We want to find the thickness of a film with (110) faces that brings the minimum direct gap of SnS (Pnma) to 1.150 eV, with a tolerance of 0.007 eV, using PBE calculations in VASP 6.6.1. In this exercise the calculations can be carried out only at the settings 3.8, 5.7, 7.6 and 9.5 Å, so the answer must be chosen from among these values.

The first run, at 5.7 Å, gives 1.131 eV. Because the value is too low and one point fixes no direction, we take a second point at 9.5 Å, where we find 1.002 eV. That moved away from the target, so the next run is at 3.8 Å, on the opposite side, and yields 1.151 eV. That is close enough to 1.150 eV to meet the tolerance, and the search is therefore finished.

For reference, every run from this exercise is collected in the following table in the order it was carried out.

```
thickness (Å)  minimum direct gap (eV)
5.7                              1.131
9.5                              1.002
3.8                              1.151
```